Task: determine the biaxial strain in the (001) plane for which the volume per atom of Al2CoAg (P4/mmm) equals 13.185 Å³ to within 0.010 Å³, using LDA calculations in SIESTA 5.4.2. Only -3.6, -2.4, -1.2 and 0 % may be used as settings for the runs.

At 0 % the result is 13.215 Å³. The current result is too high. Given that stretching a crystal usually gives it more volume, −1.2 % is the sensible next choice, and it yields 13.154 Å³. The search ends without a match. Settings −1.2 % and 0 % sit next to each other and bracket 13.185 Å³, but both miss the tolerance. Of the two, 0 % comes closest with 13.215 Å³. Interpolating linearly gives an estimate of about −0.6 % for the target.